We determine at what biaxial strain in the (010) plane the volume per atom of Al2NiPt (P2_1) comes to 13.53 Å³ within a tolerance of 0.02 Å³. The calculations are carried out with MACE-MPA-0 in MACE. Runs are available at -1.6, -0.8, 0, +0.8 and +1.6 % and at no other setting.

Starting at 0 %, we obtain 13.64 Å³.

As the current result is too high and stretching a crystal usually gives it more volume, the search continues on the side this indicates, with -0.8 %. That run gives 13.53 Å³. At -0.8 % the result of 13.53 Å³ satisfies the target of 13.53 Å³, and no further runs are needed. In total, two runs were made.